Problem: find the biaxial strain in the (100) plane at which the volume per atom of Ru5Si2Ge (P2/m) reaches 13.342 Å³ within 0.010 Å³. The volume per atom is calculated with MACE-MPA-0 in MACE. Runs can be performed at -3, -2, -1 and 0 %, and at no other setting.

At 0 % the calculation yields 13.445 Å³.

The current result is too high, and stretching a crystal usually gives it more volume. The search therefore moves to -2 %. Result: 13.262 Å³.

A straight line through the two most recent runs puts the target at roughly -1.1 %. The next run uses -1 %, the closest possible setting, and yields 13.348 Å³.

The tolerance is met, and no further runs are needed. The search took three runs.

The table gives every run in order of execution.

| strain (%) | volume per atom (Å³) |
|---|---|
| 0 | 13.445 |
| -2 | 13.262 |
| -1 | 13.348 |